The strain along [110] under uniaxial stress required for a prescribed minimum direct gap in Ba2SnO4 (I4/mmm)

For Ba2SnO4 (I4/mmm), I determine with PBEsol calculations in the unnamed code the strain along [110] under uniaxial stress at which the minimum direct gap comes to 3.161 eV within 0.001 eV. Calculations were feasible at -1, 0, +1 and +2 % and at no other setting.

My first run, at 0 %, gives 3.158 eV. This is too low, and a single run does not show which direction to take, so I run a second calculation at -1 %. It gives 3.161 eV. This is close enough to 3.161 eV to meet the tolerance, and I stopped there.